### Selecting from crystals of three elements by electronic permittivity

The search covers 14 crystals of three elements, with an electronic permittivity of 2.80, within 0.20, as the aim. One candidate at a time is calculated with r2SCAN+D4 in the unnamed code.

The minimum direct gap of each candidate, known from earlier calculations, is listed below.

```
candidate  structure  minimum direct gap (eV)
LiGaSe2        I-42d                    2.755
Al4AsP3         Amm2                    1.777
MgBe2N2        P-3m1                    5.946
LiH2N            I-4                    4.143
RbPF6            R-3                    8.664
AlAgS2      P6_3/mmc                    2.244
KClO3         P2_1/m                    5.934
LiAlSe2        I-42d                    3.511
Ca2CdO3        P-3m1                    3.330
AgGaS2         I-42d                    1.612
MgSiO3          Cmcm                    6.123
Al3BAs4        P-43m                    1.444
Li4HN         I4_1/a                    2.850
K3SI              R3                    2.266
```

Earlier results for crystals of three elements show that those with a larger minimum direct gap mostly have a lower electronic permittivity. The choice of candidate follows this rule. First, Ca2CdO3 is calculated, giving 3.99. Too high. Moving to a larger minimum direct gap, the next candidate is LiAlSe2 (3.511 eV), which gives 4.59. The rule of thumb fails for LiAlSe2, whose result moved away from the target, so more than the minimum direct gap is at work. The search goes on. Since the result is too high, KClO3 is taken next, with its larger minimum direct gap of 5.934 eV. It gives 2.27. This result is too low, so a crystal with a smaller minimum direct gap is taken next: LiH2N, with a minimum direct gap of 4.143 eV. It gives 2.61. This crystal matches the target, and the search ends here.